### Finding the biaxial strain in the (001) plane at which GaAs (zinc blende) reaches a given density

Using Tersoff in LAMMPS 22 Jul 2025, we search for the biaxial strain in the (001) plane at which the density of GaAs (zinc blende) lies within 0.01 g/cm³ of 5.40 g/cm³. We are restricted to the settings -1.2, 0, +1.2 and +2.4 %, and no other runs can be performed.

A first calculation at 0 % yields 5.32 g/cm³.

So far the value is too low. Since stretching a crystal usually lowers its density, the next setting should lie on the side that corrects this, and we therefore try −1.2 %, which gives 5.40 g/cm³. That is close enough to 5.40 g/cm³ to meet the tolerance, and the search is therefore finished.